### A screen of films with (100) faces for a target electron affinity

Our target is an electron affinity of 4.47 eV, within 0.10 eV, among 14 films with (100) faces. Candidates are calculated one at a time with PBE+D3(BJ) in VASP 6.6.1. Structural relaxation was carried out separately, with PBEsol, ahead of these calculations. Earlier calculations give the band gap for every candidate, as summarised in the following table.

| candidate | crystal structure | film | band gap (eV) |
|---|---|---|---|
| LiCuS2(100) | Pnnm | 11.7 Å | 0.65 |
| GeO2(100) | rutile | 11.1 Å | 2.13 |
| NaZnP(100) | P4/nmm | 12.0 Å | 0.78 |
| SiGe2Sn(100) | Pmn2_1 | 10.3 Å, H-capped | 0.92 |
| BaIF(100) | P4/nmm | 6.9 Å | 3.21 |
| BaZnAsF(100) | P4/nmm | 4.2 Å | 1.05 |
| BeO(100) | P4_2/mnm | 11.5 Å | 5.84 |
| Rb2S3(100) | Cmc2_1 | 3.7 Å | 1.68 |
| Ga2BSb2As(100) | Imm2 | 4.0 Å | 0.86 |
| Rb2CdCl4(100) | I4/mmm | 13.0 Å | 3.21 |
| Al2BSbAs2(100) | Imm2 | 7.8 Å | 0.70 |
| Si2GeC(100) | Pmn2_1 | 8.5 Å | 0.34 |
| AlIn2As3(100) | Imm2 | 4.2 Å | 1.64 |
| NaZnAs(100) | P4/nmm | 10.3 Å | 0.20 |

Earlier results for films with (100) faces show that those with a larger band gap mostly have a smaller electron affinity, and we use this to guide the choice among them.

1. Calculating LiCuS2(100) first, we find an electron affinity of 5.21 eV.
2. To bring the result down, we pick a crystal with a larger band gap, namely AlIn2As3(100) (1.64 eV), and obtain 3.58 eV.
3. A linear estimate from the two latest results points to a band gap around 1.10 eV, and BaZnAsF(100) (1.05 eV) is the nearest candidate still left. It gives 2.88 eV.
4. The result for BaZnAsF(100) moved away from the target, against the rule of thumb, so the band gap is not all that matters here. We continue the search. Being below the target, this calls for a candidate with a smaller band gap. Al2BSbAs2(100), at 0.70 eV, gives 4.51 eV.

The result falls within the tolerance, so this is the crystal the search was after.